# Searching crystals that contain sulfur for a given elastic constant C13

The question: which of 10 crystals that contain sulfur has an elastic constant C13 of 34 GPa, within 1 GPa? We calculate the elastic constant C13 with PET-OMat-S in UPET 0.3.1, one candidate at a time. Here is the volume per atom for each candidate, taken from earlier calculations.

```
candidate,volume per atom (Å³)
Zn2AlAgS4 (I-42m),20.905
Zn5TeSeS3 (R3m),22.630
Mg3Zn2CdS6 (P3m1),22.616
Mg2TeS (R3m),28.392
Sn2Pb2TeSe2S (P4/mmm),29.724
Mg5Hg3Se4S4 (R3m),26.399
LaBiS3 (P3m1),26.538
Ba3SeS2 (P-3m1),34.852
SrAlGaS4 (P4/nbm),24.305
Sr2MgS3 (P-3m1),24.272
```

Earlier results give a guide for crystals that contain sulfur: when the volume per atom is larger, the elastic constant C13 is mostly lower.

The first candidate is Sn2Pb2TeSe2S, and its elastic constant C13 comes out as 15 GPa.

The value is too low. Going to a smaller volume per atom, the next candidate is Zn5TeSeS3 at 22.630 Å³, giving 34 GPa.

That matches 34 GPa within the tolerance, so this crystal is our answer.